## Selecting from crystals that contain ruthenium by volume per atom

Target volume per atom 10.42 Å³, tolerance 0.20 Å³, among 9 crystals that contain ruthenium. Calculations one candidate at a time, MACE-MPA-0 in MACE. Known in advance for all candidates: the mean atomic mass.

```
candidate    structure  mean atomic mass (u)
NbRuPb2O6       P4/mbm                 70.44
Sr3Ru2Br2O5     I4/mmm                 58.73
YAlRu3Si      P6_3/mmc                 74.53
TiRuO3             R3c                 39.39
CoNi2RuSi8        P4mm                 41.84
RhRu              R-3m                101.99
Co3PtRuSi10       Imm2                 50.25
NbAlNiRu          P4mm                 69.91
CaLaRu2O6        Fm-3m                 47.71
```

Earlier results for crystals that contain ruthenium show that a higher mean atomic mass mostly goes with a larger volume per atom. This guides the choice of the next candidate.

First run on Sr3Ru2Br2O5: 17.68 Å³. A lower mean atomic mass should lower the result. Candidate TiRuO3 (39.39 u) gives 10.44 Å³. This crystal meets the target within tolerance, found after two runs. End of search.